Screening crystals of space group Cmc2_1 for a target formation energy

We search 10 crystals of space group Cmc2_1 for a formation energy of −0.7137 eV/atom, within 0.1000 eV/atom, with one SevenNet-0+D3(BJ) calculation in SevenNet 0.13.0 per candidate. The volume per atom of each candidate, known from earlier calculations, is listed below.

| candidate | volume per atom (Å³) |
|---|---|
| ZnCd2O3 | 15.0 |
| Li4GeS3O | 15.7 |
| Sc2ZrHfO7 | 12.9 |
| Si2N2O | 11.9 |
| Li2GeO3 | 10.7 |
| Sc2ZrSiO7 | 11.2 |
| GaInSeS2 | 23.2 |
| MgZn2O3 | 12.1 |
| Ge2N2O | 13.8 |
| Sc2ZrGeO7 | 11.9 |

Among crystals of space group Cmc2_1, a larger volume per atom has mostly gone with a higher formation energy in earlier results. The choice is guided by this. Li2GeO3 comes first and gives −2.0792 eV/atom. Being too low, the result calls for a larger volume per atom. Li4GeS3O, with 15.7 Å³, gives −1.3390 eV/atom. This is too low, so a crystal with a larger volume per atom follows: GaInSeS2 (23.2 Å³), which gives −0.6834 eV/atom. The target is met by GaInSeS2, at −0.6834 eV/atom, after three runs.